## Searching crystals that contain nitrogen for a set elastic constant C11

We searched 9 crystals that contain nitrogen for an elastic constant C11 of 159.3 GPa within 10.0 GPa, running PET-MAD-S 1.6+D3(BJ) in UPET on one candidate at a time. Values of volume per atom for all candidates were already available from earlier calculations:

| candidate | volume per atom (Å³) |
|---|---|
| LuSc3N4 (P-43m) | 14.7 |
| ScAl2InN4 (R-3m) | 10.0 |
| Hf3Si3N8 (P-6) | 13.3 |
| GaAlN2 (P3m1) | 10.8 |
| Zr3N4 (Fd-3m) | 13.4 |
| YSc4N5 (I4/m) | 11.8 |
| Lu2ScInN4 (I-4m2) | 12.4 |
| HfNF (half-Heusler) | 11.2 |
| Y2ScInN4 (R3m) | 13.1 |

We relied on a trend seen earlier for crystals that contain nitrogen, where those with a larger volume per atom mostly had a lower elastic constant C11.

We started with Hf3Si3N8, which gave 198.7 GPa.

Too high: the next choice was Zr3N4, whose volume per atom was larger at 13.4 Å³. The result was 319.5 GPa.

Against the rule, the result for Zr3N4 was further from the target. Factors other than the volume per atom played a part, and the search went on. Since the result was too high, we chose LuSc3N4, with a larger volume per atom of 14.7 Å³. It gave 165.3 GPa.

It met the target of 159.3 GPa, so no further crystals were examined.